Finding a target bulk modulus among crystals that contain magnesium

Which of 14 crystals that contain magnesium has a bulk modulus of 162.45 GPa, within 5.00 GPa? The bulk modulus is calculated with MACE-MPA-0 in MACE, one candidate at a time. Here are the formation energies of all candidates, taken from earlier calculations.

| candidate | formation energy (eV/atom) |
|---|---|
| MgO (zinc blende) | -2.74 |
| Mg5CuO6 (Cmmm) | -2.45 |
| MgZn2CdO4 (C2) | -1.73 |
| Mg2Al2GaInO8 (Pm) | -2.58 |
| MgZn4S5 (Imm2) | -0.93 |
| Mg4Zn3O7 (R3m) | -2.23 |
| Mg3H2Cl4 (I4/mmm) | -1.26 |
| Mg3ZnCd2O6 (Cm) | -2.01 |
| MgSnPb4Te6 (P-3m1) | -0.47 |
| Li4MgPbO4 (C2/m) | -1.79 |
| MgAg6P4 (P-6m2) | 0.13 |
| MgCu3O4 (P-43m) | -1.07 |
| Mg2Ag5 (C2/m) | -0.18 |
| Mg2ZnS3 (P3m1) | -1.21 |

To choose among the candidates, we use what earlier results show for crystals that contain magnesium: a higher formation energy mostly comes with a lower bulk modulus. The search begins with Mg3H2Cl4, whose bulk modulus is 24.68 GPa. The value falls short, so the next choice is Mg2Al2GaInO8, with a lower formation energy of -2.58 eV/atom. It comes out at 162.89 GPa. Since this lies within the tolerance, the search ends with this crystal.